## Finding a crystal with a wanted net spin moment per atom among crystals of four elements

Sought: a crystal among 12 crystals of four elements with a net spin moment per atom of 0.75 μB, to within 0.04 μB. Calculations use PW91 in SIESTA, one candidate after another. Geometries come from a prior relaxation with PBE. Each candidate's density of states near the Fermi level is known from earlier calculations and appears in the following table.

```
candidate           DOS within 0.2 eV of the Fermi level (states/eV per atom)
TaCrMoC3 (P3m1)                                                           0.5
TiTaPb2O6 (P4/mmm)                                                        0.3
La2MnCoSi2 (P-4m2)                                                        0.9
Ba2NbRuO6 (P4/mmm)                                                        0.2
MnFeAs2O6 (R3m)                                                           0.2
MnFeBi2O6 (P4/mmm)                                                        0.4
FeNiPdPt (Pmmm)                                                           0.8
ZnCdFeNi (Pmm2)                                                           0.6
Mn6CoIrN2 (Fm-3m)                                                         1.2
MnNiGeSn (F-43m)                                                          0.8
HfTi2PbO6 (R32)                                                           0.4
ZrMnInAu (P4mm)                                                           0.7
```

Earlier results for crystals of four elements show that those with a higher density of states near the Fermi level mostly have a larger net spin moment per atom, and this guides the choice.

The first candidate is HfTi2PbO6, and its net spin moment per atom comes out as 0.17 μB. The result is too low. Next is FeNiPdPt, whose density of states near the Fermi level is higher at 0.8 states/eV per atom, and it gives 1.19 μB. Linear estimate from the last two results: a density of states near the Fermi level of about 0.6 states/eV per atom. The closest remaining candidate is ZnCdFeNi, at 0.6 states/eV per atom, giving 0.76 μB. Its result matches the target of 0.75 μB within the tolerance, and the search stops after three runs.